We are looking for a minimum direct gap of 2.771 eV, within 0.100 eV, among 13 crystals that contain silicon. The minimum direct gap is calculated for one crystal at a time, with PBE in Quantum ESPRESSO.

The table below gives the mean atomic mass of each candidate, which is known beforehand.

| candidate | mean atomic mass (u) |
|---|---|
| SiSnSe4 (I-4) | 77 |
| ScAlSi2O7 (C2) | 22 |
| BaAlSiH (P3m1) | 48 |
| Si2Ge3PbN8 (Pm) | 42 |
| Zr2TiSiO8 (Cmm2) | 32 |
| SiSn (P6_3/mmc) | 73 |
| TiSi3O8 (P-4) | 22 |
| Si5PbN8 (I-4) | 33 |
| ZrSiO4 (P2/c) | 31 |
| MgSiO3 (P2_1/c) | 20 |
| La4Si3O12 (R-3) | 44 |
| Hf3SiO8 (C2/m) | 58 |
| Si3N4 (I-43d) | 20 |

For crystals that contain silicon, earlier results show the mean atomic mass and the minimum direct gap mostly moving in opposite directions, so a higher mean atomic mass suggests a smaller minimum direct gap. That guides our choice.

Our first calculation is for ZrSiO4, and it gives a minimum direct gap of 3.830 eV. Too high a result points to a higher mean atomic mass, and La4Si3O12, at 44 u, is calculated next, yielding 4.010 eV. So La4Si3O12 did not behave as the rule of thumb predicts. The mean atomic mass does not tell the whole story, but we continue the search. Since the result exceeds the target, the next candidate has a higher mean atomic mass. This is Hf3SiO8 (58 u), which gives 2.830 eV. This crystal fits the target, and the search is done.